A search for a given formation energy among crystals of space group Imm2

We search 12 crystals of space group Imm2 for a formation energy of -0.867 eV/atom, within 0.060 eV/atom, using r2SCAN calculations in VASP, one candidate after another. Known in advance is the mean atomic mass of each candidate, as listed here:

| candidate | mean atomic mass (u) |
|---|---|
| WMo3N2 | 83.28 |
| GeBi2Te3Se | 136.05 |
| W5MoN6 | 91.60 |
| ZrHfTiN3 | 59.93 |
| Zn5TeSe3S | 72.35 |
| Li2GeTe3 | 78.22 |
| Cd5TeSe3S | 95.86 |
| ZnCd2S3 | 64.40 |
| AlGa4As4P | 63.65 |
| Hf3VN4 | 80.31 |
| Hg5TeSe3S | 139.95 |
| Al5P4N | 27.28 |

The choice is guided by earlier results for crystals of space group Imm2, where a higher formation energy is mostly found together with a higher mean atomic mass.

The first candidate is Li2GeTe3, with a formation energy of -0.609 eV/atom. With the value above the target, ZnCd2S3 is chosen for its lower mean atomic mass of 64.40 u. It yields -0.847 eV/atom. This crystal matches the target of -0.867 eV/atom within the tolerance, so it is the one we were looking for.